The task is to find the share of Zn replaced by Cd at which MgZn5O6 (C2) has a density of 5.2 g/cm³, within 0.1 g/cm³. I use PBE calculations in CP2K 2026.2 for it. Keep in mind that the setup allows 0, 20, 60, 80 and 100 % and nothing else.

My first run is at 0 %. It gives 5.0 g/cm³. A value below the target came from the very first run, which used an extreme setting. Only the settings on the opposite side are left, and 60 % is tried next, giving 5.6 g/cm³. A straight line through the last two results points to about 20 %. I run 20 %, the closest setting available, and it gives 5.2 g/cm³. This lies within the tolerance, so I stop the search.

The table below lists all the runs I describe above, in the order I ran them.

```
share replaced (%)  density (g/cm³)
0                               5.0
60                              5.6
20                              5.2
```